Question: at which share of Hf replaced by Zr does the density of HfO2 (P2_1/c) come to 8.943 g/cm³, within 0.200 g/cm³? I answer it with BEEF-vdW calculations in VASP 6.6.1. Runs are possible at 0, 25, 50, 75 and 100 % only.

I begin with 0 % and get 9.917 g/cm³.
I started at one end of the available settings and the value was too high. Every remaining setting lies on one side. With 50 % the value is 7.738 g/cm³.
From a straight line through the last two runs: about 22 %. Next run at 25 %, the closest I can use. Result: 8.819 g/cm³.
That is within the tolerance, so I stop here.